The question is which share of Te replaced by S gives Cd4Te3Se (Amm2) a volume per atom of 32.66 Å³, within 0.40 Å³. It was answered by calculations with PET-OMAD-S in UPET. Calculations are available only at the following settings: 0, 33.3, 66.7 and 100 %.

The search begins at 33.3 %, which gives 30.16 Å³. This falls short of the target, but a single run cannot tell which way to go. A second run at 100 % gives 25.55 Å³. Since the value moved away from the target, the next run was made at 0 %, on the other side. The result is 32.67 Å³. At 0 % the result is 32.67 Å³, close enough to 32.66 Å³. The search took three runs.